Adjusting biaxial strain in the (001) plane to reach a set mean nearest-neighbour distance for SrSiO3 (cubic perovskite)

This report covers a search for the biaxial strain in the (001) plane that gives SrSiO3 (cubic perovskite) a mean nearest-neighbour distance of 1.966 Å within 0.001 Å, based on HSE06 calculations in VASP 6.6.1. The search is confined to -1.5, -1, -0.5 and 0 %, since runs are possible at these settings only.

At 0 %, the first calculation yields 1.978 Å. Status: the value is too high. It is known that stretching a crystal usually moves its atoms apart. Setting -1 % lies on the side this indicates, and its result is 1.965 Å. That meets the target of 1.966 Å within the set tolerance, so no further runs are needed.